# Finding the pressure that gives SiC (wurtzite) the wanted band gap

Problem: at which pressure does the band gap of SiC (wurtzite) reach 3.196 eV, to within 0.005 eV? We answer this with HSE06 calculations in Quantum ESPRESSO. We did not relax the structures again, since they had already been relaxed with PBE. Keep in mind that calculations are available only at 0, 5, 10 and 15 GPa, so the answer has to be one of these settings.

At 15 GPa, the first calculation yields 3.185 eV.
A value that is too low at an extreme setting leaves only one direction open. Accordingly, 10 GPa was examined next, and it gave 3.211 eV.
Neither 10 GPa nor 15 GPa gives a result within the tolerance, although the target of 3.196 eV lies between them and they are adjacent settings. The closest result is the one for 15 GPa, namely 3.185 eV. A straight-line estimate between the two places the target at about 12.9 GPa.